At what share of V replaced by Nb does the lattice parameter a of TaVN2 (P-6) come to 5.181 Å, within 0.008 Å? To find out, calculations were run with RPBE in VASP. Calculations are available only at the settings 0, 33.3, 66.7 and 100 %.

Starting at 66.7 %, the calculation produces 5.227 Å.

The value is above the target, and one result alone does not indicate the direction to go. A second run at 0 % gives 5.121 Å.

A linear estimate from the last two results places the target near 38 %. The closest setting that can be used is 33.3 %, and it yields 5.180 Å.

This meets the target of 5.181 Å within the tolerance, and the search concludes after three runs.